We are looking for a crystal with a density of 7.48 g/cm³, give or take 0.30 g/cm³, among 13 crystals that contain molybdenum. Each candidate is calculated in turn with WC, using SIESTA 5.4.2.

For guidance, the known mean atomic mass of each candidate:

```
candidate         mean atomic mass (u)
Mo2C (CdI2 type)                 67.97
MoSO (P4/nmm)                    48.00
TiNb2MoN4 (P2/m)                 48.21
W2MoSi6 (C222)                   70.24
WMoN2 (Pmc2_1)                   76.95
W2Mo5 (C2/m)                    121.06
MoSi2 (fluorite)                 50.71
MoSb2 (Pnnm)                    113.16
HfTiW2Mo2 (Imm2)                130.99
HfMo3N4 (P2/m)                   65.30
CrW2MoC4 (Cm)                    70.46
NiMoGe4 (R-3m)                   74.19
WMoS6 (P4mm)                     59.02
```

Earlier results for crystals that contain molybdenum show that those with a higher mean atomic mass mostly have a higher density, which guides the choice here.

1. The calculation for MoSb2, the first candidate, gives 8.00 g/cm³.
2. Above target, hence a candidate with a lower mean atomic mass: NiMoGe4, with 74.19 u, giving 7.43 g/cm³.

That matches the target of 7.48 g/cm³. Search closed after two runs.